To find the share of Sb replaced by As that brings the volume per atom of GaInSb2 (R3m) to 25.4 Å³, within a tolerance of 0.3 Å³, a sequence of PBEsol calculations was run with the unnamed code. Calculations are available only at 0, 16.7, 66.7, 83.3 and 100 %, so the answer has to be drawn from these settings.

The search begins at 83.3 %, where the result is 26.4 Å³.

This value is too high, and since a single run cannot show which direction to take, a second run is made at 16.7 %, giving 30.5 Å³.

The last two results, joined by a straight line, point to a setting of about 100 %. The nearest one, 100 %, gives 25.4 Å³.

This lies within the tolerance, and the search ended there.